The task is to find the pressure at which CoRh (R-3m) has a lattice parameter c of 12.5198 Å, within 0.0100 Å. Calculations with PBEsol, run in GPAW, provide the answer. The available runs cover 0, 4, 8 and 12 GPa and nothing in between.

We start at 8 GPa and obtain 12.3584 Å. It is known that pressure usually shortens the lattice parameters. With the current value too low, the search moves to 4 GPa and obtains 12.4411 Å.

Treating the change between the last two runs as linear, we expect the target near 0.2 GPa. The run at 0 GPa, the nearest available, gives 12.5241 Å. This result falls inside the tolerance, and the search stops here.